Using MACE 0.3.16 at the MACE-MPA-0 level, I search for the strain along [010] under uniaxial stress that brings the transverse strain of WMoN2 (C2/m) to 0.16 %, with a tolerance of 0.03 %. For this question I was limited to -1, -0.5, +0.5 and +1 %.

A first calculation at -1 % results in 0.29 %. At this point my result was too high. It is known that a crystal that is stretched in one direction usually shrinks across it, so the next setting I chose was +0.5 %, and it yielded -0.14 %. From a linear estimate based on the last two runs, I expect the target near -0.55 %. I run the closest available setting, -0.5 %, and obtain 0.15 %. This matches the target of 0.16 % within the tolerance, so I stopped the search after three runs.

The table below lists all runs described above, in the order in which I performed them.

| strain (%) | transverse strain (%) |
|---|---|
| -1 | 0.29 |
| 0.5 | -0.14 |
| -0.5 | 0.15 |